This memo reports a search among 12 crystals of space group Pnma for one with a volume per atom of 31.879 Å³, to within 0.700 Å³. Candidates are calculated one after another with LDA using CP2K.

Already available for all candidates is the mean atomic mass, shown below.

```
candidate  mean atomic mass (u)
Sb2Te3                   125.26
ScSbSe3                   80.73
Zr2CN                     52.12
In2Se3                    93.31
MoAsI                     99.26
Sb2Se3                    96.09
SnSO4                     35.79
CuPSe                     57.83
MnP                       42.96
BiSCl                     92.16
Sb2S3                     67.94
TiSe                      63.42
```

Among crystals of space group Pnma, a higher mean atomic mass has mostly gone with a larger volume per atom in earlier results, and the search uses this as a guide.

The first candidate is MnP, and its volume per atom comes out as 11.266 Å³.

Too low. Moving to a higher mean atomic mass, the next candidate is Sb2Te3 (125.26 u), which gives 32.008 Å³.

This is the crystal the search was looking for, so it ends here.